**Ti3NbN4 (P4/mmm): adjusting strain along [110] under uniaxial stress to reach a chosen density**

Goal: find the strain along [110] under uniaxial stress at which the density of Ti3NbN4 (P4/mmm) reaches 6.067 g/cm³, within 0.007 g/cm³. We run PBE calculations in VASP 6.6.1. The only settings we can calculate are -1.2, 0, +1.2 and +2.4 %.

We begin with 0 %, which yields 6.114 g/cm³.

The current value is too high. Because stretching a crystal usually lowers its density, the search continues with +2.4 % and gets 6.018 g/cm³.

We fit a straight line to the last two runs, which hits the target near +1.2 %. The run at +1.2 %, closest to that, gives 6.066 g/cm³.

That lies close enough to 6.067 g/cm³, and the search ends after three runs.